### Which of the crystals of space group C2/m has the wanted band gap?

We look for a band gap of 3.113 eV, to within 0.100 eV, among 9 crystals of space group C2/m, calculating the candidates one by one with SCAN+rVV10 in VASP.

Before starting, we gather the volumes per atom of the candidates from earlier calculations, as shown in the table below.

```
candidate,volume per atom (Å³)
Mg2TiGeO6,9.3
Sb2Te2Se3,32.7
CdPbS2,23.1
Bi2Te2O,27.6
HfTeSe,28.1
CdHg2C3N6,13.7
In2Ge2O7,12.9
Cd2HgC3N6,13.3
Mg2SiGeO6,8.5
```

Earlier results for crystals of space group C2/m show that those with a larger volume per atom mostly have a smaller band gap, and we use this to guide the choice.

The first candidate is HfTeSe, and its band gap comes out as 0.000 eV. The result is below the target, so we pick a crystal with a smaller volume per atom. Mg2SiGeO6, at 8.5 Å³, gives 4.480 eV. Drawing a straight line through the last two points, we expect the target at a volume per atom of roughly 14.5 Å³. CdHg2C3N6, with 13.7 Å³, is nearest among those left. Its result is 1.205 eV. From the last two results, a straight line reaches the target at a volume per atom of about 10.7 Å³. We take Mg2TiGeO6 (9.3 Å³), the nearest remaining candidate, and get 2.666 eV. The results so far and the rule that guided the search indicate that the crystal we are after should have a volume per atom between 8.5 Å³ and 9.3 Å³. None of the untried candidates falls in that range, so the search ends here without a match. The closest result was that of Mg2TiGeO6, at 2.666 eV.